Which biaxial strain in the (0001) plane gives Al4SbAs3 (R3m) a mean nearest-neighbour distance of 2.493 Å, within 0.001 Å? To find out, we ran PBE+D3(BJ) calculations in CP2K 2026.2 at several settings. We were able to run the calculations at -2, -1, 0, +1 and +2 %, and at no other settings.

A first calculation at -2 % gives a value of 2.471 Å. With the value too low, the choice of the next setting follows from the fact that stretching a crystal usually moves its atoms apart. Accordingly, 0 % is tried next, and it yields 2.482 Å.

Based on a linear estimate through the last two runs, the target should lie at about +2.0 %. At +2 %, the nearest available setting, the result is 2.492 Å. Since this matches the target of 2.493 Å within the tolerance, no further runs are needed.